This section describes a search among 13 films with (100) faces for an ionisation energy of 9.4 eV, within a tolerance of 0.2 eV. Each candidate was calculated in turn with HSE06@PBE as implemented in GPAW. Before these calculations, the structures were relaxed with a different method, PBEsol.

Below, the candidates are listed together with their band gap from earlier calculations.

```
candidate        crystal structure                     film  band gap (eV)
GaInP2(100)                 Pmn2_1                   10.0 Å            1.7
HfGeO4(100)                   Cmmm                    6.5 Å            3.4
SiGeO4(100)                   Cmmm                   12.1 Å            4.8
Hf2SO3(100)                      –   10 Å, S at the surface            2.6
AlGa2In3P6(100)                 C2                   18.0 Å            1.9
Al3In2AsP4(100)               Imm2                    8.0 Å            2.1
Al3InO6(100)                     –  12 Å, In at the surface            4.8
PbBrF(100)                  P4/nmm                    6.2 Å            3.5
Ga3AsP2(100)                  Imm2                    3.9 Å            2.4
BiSbSe3(100)                  Pnma                    5.8 Å            1.4
BaIF(100)                   P4/nmm                    9.2 Å            4.6
RbNaLi2O2(100)              Pmn2_1                    6.9 Å            2.8
InHO2(100)                  Pmn2_1                    9.9 Å            3.4
```

For films with (100) faces, earlier results indicate that the ionisation energy is mostly higher where the band gap is larger. The choice of candidates follows this trend.

A first calculation for BiSbSe3(100) gives 5.6 eV. This is too low, so the next candidate should have a larger band gap. We chose BaIF(100), with a band gap of 4.6 eV, which gives 5.8 eV. This is below the target, so we turned to SiGeO4(100), whose band gap of 4.8 eV is larger. Its result is 9.4 eV. With this result, the crystal is identified after three runs.